Calculations with mBJ in VASP were run for HfO2 (P2_1/c) to find the biaxial strain in the (001) plane giving a band gap of 5.736 eV, within 0.004 eV. Before these calculations, the structures were relaxed with PBEsol. Runs could be carried out only at -2.25, -1.5, -0.75 and 0 %.

The search began with a run at 0 % and a result of 5.687 eV. The first result, obtained at the end of the available range, was too low. Only one direction was left to search, and -1.5 % was tried next. It gave 5.735 eV. This was within the tolerance, and the search ended there.